Let's find which of 11 crystals that contain lead reaches a formation energy of -3.0865 eV/atom, within 0.1000 eV/atom. The formation energy of each candidate comes from PBEsol in SIESTA, one at a time. The table below lists the volume per atom for every candidate, taken from earlier calculations.

<table>
<tr><th>candidate</th><th>structure</th><th>volume per atom (Å³)</th></tr>
<tr><td>TiSnPbC</td><td>P3m1</td><td>21.03</td></tr>
<tr><td>Ba2PbBiO6</td><td>C2/m</td><td>16.46</td></tr>
<tr><td>Zr2Pb3O7</td><td>I4/mmm</td><td>15.04</td></tr>
<tr><td>SrHf2PbO6</td><td>Fm-3m</td><td>13.86</td></tr>
<tr><td>SrZr2PbO6</td><td>Fm-3m</td><td>14.19</td></tr>
<tr><td>GeSnPbC</td><td>P3m1</td><td>22.66</td></tr>
<tr><td>ZnPbS2</td><td>P-4m2</td><td>26.48</td></tr>
<tr><td>HfSn2Pb3O9</td><td>Cmmm</td><td>13.87</td></tr>
<tr><td>Zn2PbAsP</td><td>P4mm</td><td>23.13</td></tr>
<tr><td>BaPbC2S2N2Cl2</td><td>Pm</td><td>21.36</td></tr>
<tr><td>Zn2Pb</td><td>P6_3/mmc</td><td>18.92</td></tr>
</table>

The choice is guided by earlier results for crystals that contain lead, in which a larger volume per atom mostly came with a higher formation energy. So we try Zn2Pb first, and the formation energy is 0.1125 eV/atom. The result is above the target, so we pick a crystal with a smaller volume per atom, namely SrHf2PbO6 at 13.86 Å³, and get -3.1351 eV/atom. Since the result is within the tolerance of the target value, this is the crystal we wanted.